Runs in MACE 0.3.16 with MACE-MPA-0 are used to find the share of Ba replaced by Sr at which the volume per atom of Ba2ZrSnO6 (P4/mmm) comes to 14.86 Å³, to within 0.04 Å³. The available settings are 0, 25, 50, 75 and 100 %, and no others.

Starting at 50 %, the value comes out at 14.69 Å³.

That is too low, and one run does not show which way to go. A second run at 25 % gives 14.87 Å³.

This is close enough, and the search ends.